Using PET-MAD-S 1.6 in UPET, the transverse speed of sound is calculated candidate by candidate until one of the 10 crystals that contain phosphorus comes within 0.07 km/s of 4.08 km/s. For each candidate, the table gives the mean atomic mass, which is known beforehand.

```
candidate	mean atomic mass (u)
Al2GaP3 (I-4m2)	36
Al3InSb2P2 (Pmm2)	63
Ga5P4N (Imm2)	49
In5As2P3 (R3m)	82
Ga3BP4 (P-43m)	43
Ga6SbPTe4 (C2/m)	90
Al2InAs2P (I-4m2)	58
Al2Ga2P3N (Pm)	38
Mg2GeSnP4 (I-4)	45
Al2Ga2SbP3 (Amm2)	51
```

For crystals that contain phosphorus, earlier results suggest that the transverse speed of sound is mostly lower where the mean atomic mass is higher. Candidates are chosen with this in mind.

For In5As2P3, the first candidate, the result is 2.32 km/s.

The result falls short of the target. Moving to a lower mean atomic mass, the next candidate is Al2Ga2P3N (38 u), which gives 4.18 km/s.

A linear estimate from the last two results gives a mean atomic mass of about 40 u. With 43 u, Ga3BP4 is the closest of the remaining crystals, and it yields 4.06 km/s.

The search ends here, since this crystal meets the target of 4.08 km/s.